## Screening crystals that contain titanium by formation energy

This entry follows a search among 10 crystals that contain titanium for a formation energy of −0.4836 eV/atom, to within 0.1000 eV/atom. Each candidate was calculated in turn with SevenNet-l3i5 in SevenNet 0.13.0. For reference, here is the mean nearest-neighbour distance of every candidate, taken from previous calculations.

| candidate | mean nearest-neighbour distance (Å) |
|---|---|
| Ti3NbO8 (P6_3mc) | 1.9702 |
| Ti2CN (P4/mmm) | 2.1509 |
| SrTiO3 (P4mm) | 2.0772 |
| TiNbGe2 (R-3m) | 2.5933 |
| HfTiO4 (P2_1) | 1.9982 |
| Ti6GaAs (P-6m2) | 2.8062 |
| HfTiCr2N2 (Pm) | 2.0179 |
| TiAlPtRu (P4mm) | 2.6226 |
| ZrTiPb2O6 (Fm-3m) | 2.1724 |
| BaSrZrTiO6 (F-43m) | 2.1848 |

Among crystals that contain titanium, a larger mean nearest-neighbour distance has mostly gone with a higher formation energy in earlier results, and the search uses this.

A first calculation for SrTiO3 yields a formation energy of −3.1450 eV/atom.

Below the target, so the search turns to a larger mean nearest-neighbour distance. For Ti6GaAs, with a mean nearest-neighbour distance of 2.8062 Å, the result is −0.4690 eV/atom.

This crystal is the one we were looking for, so the search stops here.